This search covers 10 crystals of four elements. The target is a band gap of 0.881 eV, within 0.200 eV. LDA calculations in GPAW 26.7.0 are run for one candidate at a time. The geometries used here come from an earlier relaxation with PBE.

The known mean atomic mass of each candidate is given in the following table.

| candidate | structure | mean atomic mass (u) |
|---|---|---|
| Al2GaBN4 | Aem2 | 24 |
| Al4SbAs2P | Cm | 51 |
| ZnCdTeSe | Pm | 96 |
| Cs4NbBiBr12 | R-3m | 100 |
| Li2TaOF5 | P3_1 | 34 |
| ZrHfSi2O8 | I-4 | 38 |
| Fe2CuAuBi2 | P-4m2 | 132 |
| SiGeSnN4 | Pm | 39 |
| Rb2HgPdI6 | I4/mmm | 124 |
| CdW6SnSe6 | P-6 | 129 |

The choice of candidates follows a trend seen in earlier results for crystals of four elements. In these, a higher mean atomic mass usually comes with a smaller band gap. The calculation for CdW6SnSe6 comes first. It yields 0.000 eV. The value is below the target. The next candidate needs a lower mean atomic mass. Cs4NbBiBr12 has 100 u and gives 0.469 eV. Too low, so we move to a lower mean atomic mass. The candidate is ZnCdTeSe, at 96 u. The calculation yields 0.326 eV. Against the trend, ZnCdTeSe gives a result further from the target. The search goes on, with mean atomic mass as a guide but not a rule. Since the value is too low, the search moves to a lower mean atomic mass. Al4SbAs2P, with 51 u, gives 0.843 eV. This is the crystal that was looked for. No further candidates need to be checked.